At which strain along [001] under uniaxial stress does the maximum zone-centre phonon frequency without LO shift of Si (diamond) come to 513.1 cm⁻¹, within 0.4 cm⁻¹? Calculations with PBE, run in SIESTA, are used to answer this. Runs are restricted to the settings -1.6, -0.8, 0, +0.8 and +1.6 %.

At -1.6 %, the first result is 518.8 cm⁻¹. An extreme setting was used first and produced a result above the target. Only one side of the range is left to search. -0.8 % gave 516.5 cm⁻¹. The step went the right way and fell short, so 0 % is tried next. It gives 514.2 cm⁻¹. The last change moved toward the target without reaching it. At +0.8 %, further along, 512.4 cm⁻¹ is obtained. The results of 0 % and +0.8 %, two neighbouring settings, lie on either side of 513.1 cm⁻¹. Neither is within the tolerance, so no setting is found. The nearer result is that of +0.8 %, 512.4 cm⁻¹. Interpolating linearly gives an estimate of about +0.49 %.